# Screening crystals of the CsCl type by their volume per atom

This search asks which of 11 crystals of the CsCl type reaches a volume per atom of 19.075 Å³, within 0.500 Å³. We use LDA in GPAW 26.7.0 and calculate one candidate at a time.

For each candidate we already know the mean atomic mass, as the following table shows.

```
candidate  mean atomic mass (u)
MnAl                       41.0
InPd                      110.6
YCu                        76.2
RuSi                       64.6
LuZn                      120.2
ScPt                      120.0
TiOs                      119.0
CaCd                       76.2
CaHg                      120.3
NbCo                       75.9
NiGe                       65.7
```

For crystals of the CsCl type, earlier results show that the mean atomic mass and the volume per atom mostly rise together, so that a higher mean atomic mass goes with a larger volume per atom. We used this trend to pick the next candidate. First we calculate NbCo, which gives 13.514 Å³. The result is below the target. Following the rule of thumb, we turn to a higher mean atomic mass and try InPd (110.6 u), which gives 16.613 Å³. We need to bring the value up, so the next crystal should have a higher mean atomic mass. We pick CaHg (120.3 u) and get 24.673 Å³. If the result changes linearly with the mean atomic mass through the last two points, the target lies at about 113.6 u. We therefore take TiOs, whose mean atomic mass of 119.0 u is the closest left, and get 14.004 Å³. That lies below the target, so we move to LuZn, which has a higher mean atomic mass of 120.2 u. The calculation gives 19.277 Å³. This crystal is therefore the one we set out to find, with 19.075 Å³ as the target, and no further candidates needed checking.